We search 9 films that contain hydrogen for an ionisation energy of 6.95 eV, allowing a deviation of 0.10 eV. The calculations, one candidate at a time, use PBE in SIESTA 5.4.2. The structures entering these calculations come from an earlier relaxation with PBEsol. For every candidate the band gap is known from earlier calculations, and the table below summarises these values.

| candidate | crystal structure | film | band gap (eV) |
|---|---|---|---|
| CsKMnH6(110) | F-43m | 12.0 Å | 2.05 |
| MgZnHF3(110) | Cmcm | 9.0 Å | 5.56 |
| AlHO2(001) | Pa-3 | 7.1 Å | 4.13 |
| LaAlH6(11-20) | R-3m | 9.7 Å | 2.09 |
| Si3H(111) | – | 9 Å, H-capped, H at the surface | 1.13 |
| La4H3N3(100) | P2/m | 18.0 Å | 1.33 |
| CuH(10-10) | wurtzite | 9.8 Å | 0.58 |
| K2PtH4(100) | I4/mmm | 11.3 Å | 2.59 |
| AlH3(11-20) | R-3c | 6.6 Å | 2.27 |

For films that contain hydrogen, earlier results suggest that a larger band gap mostly goes with a higher ionisation energy. This trend helps us decide which candidate to try next. The calculation for LaAlH6(11-20), our first candidate, yields 5.14 eV. Too low. A crystal with a larger band gap should bring us closer, so we try MgZnHF3(110) with 5.56 eV, which gives 7.58 eV. From the last two results, a linear estimate gives a band gap of roughly 4.66 eV. Among the candidates left, AlHO2(001) is nearest with 4.13 eV. The result is 6.94 eV. This matches the target of 6.95 eV, so the search stops after three runs.